The aim here is to find the biaxial strain in the (001) plane at which AuPdSn8 (C222) has a mean nearest-neighbour distance of 2.8416 Å, to within 0.0008 Å. The runs were done with PBE in GPAW. Bear in mind that we can only look at -0.75, 0, +0.75 and +1.5 %, since those are the settings for which runs can be done here.

Starting from 0 %, the first result is 2.8368 Å. The value so far is too low. Since stretching a crystal usually moves its atoms apart, the next setting to try is +0.75 %, which gives 2.8418 Å. That meets the target within the tolerance, which ends the search after two runs. To hit 2.8416 Å exactly, interpolation between the runs suggests a setting of about +0.720 %.